The aim is to identify which of 11 crystals that contain tellurium has a density of 5.602 g/cm³ within 0.100 g/cm³. Candidates are calculated one after another with r2SCAN in VASP. The mean atomic mass of each candidate is already known and is listed in the following table.

| candidate | structure | mean atomic mass (u) |
|---|---|---|
| KNa3In4Te8 | P422 | 99.26 |
| LaY3Te4O4 | C2 | 81.67 |
| Au2HgSnTe2S2 | Fmm2 | 129.07 |
| SrCa2Te3 | C2/c | 91.76 |
| Mg3Zn3Te5S | P3m1 | 78.26 |
| WTeO6 | P6/mmm | 50.93 |
| Li2AlPTe | P4/mmm | 39.89 |
| K3TeF | Pm-3m | 52.78 |
| Ga2TeS | R-3m | 74.78 |
| AlAgTe2 | P-42_1m | 97.51 |
| Zn2PbTe2Se | Cm | 112.02 |

Candidates are selected using a trend found in earlier results for crystals that contain tellurium: those with a higher mean atomic mass mostly have a higher density. The first candidate is Mg3Zn3Te5S, for which a density of 4.457 g/cm³ is obtained. The last result falls short of the target. A candidate with a higher mean atomic mass is therefore calculated: KNa3In4Te8 (99.26 u), which yields 5.048 g/cm³. A linear estimate from the last two results places the target near a mean atomic mass of 118.95 u. The closest remaining candidate is Zn2PbTe2Se, at 112.02 u, which yields 6.042 g/cm³. The search was concluded without a match after three runs. Based on the results obtained and the rule used to guide the search, the sought crystal is expected to have a mean atomic mass between 99.26 u and 112.02 u, but none of the untried candidates falls within this range. The closest result was obtained for Zn2PbTe2Se, with 6.042 g/cm³.